The search runs over 8 crystals that contain molybdenum. The target elastic constant C11 is 223 GPa, within 3 GPa. One candidate at a time gets a rev-vdW-DF2 calculation in Quantum ESPRESSO 7.5. Earlier calculations already give the volume per atom for each candidate. The table shows them.

```
candidate          volume per atom (Å³)
WMoS4 (P-6m2)                      18.0
WMoTe2Se2 (P-6m2)                  23.0
MoTeSe (P-6m2)                     23.0
MoSe2 (P6_3/mmc)                   20.5
MoS2 (P6_3/mmc)                    17.9
MoTeSe (P6_3mc)                    22.9
WMoSe4 (P-6m2)                     20.5
MoSeS (P3m1)                       19.0
```

We can lean on earlier results for crystals that contain molybdenum. In those, the elastic constant C11 is mostly lower where the volume per atom is larger. So we pick candidates with that in mind.

The search begins with WMoSe4. Its elastic constant C11 is 184 GPa. We fell short. So we pick MoS2, which has a smaller volume per atom of 17.9 Å³. The result is 221 GPa. This is close enough to 223 GPa. So this crystal is the one we wanted.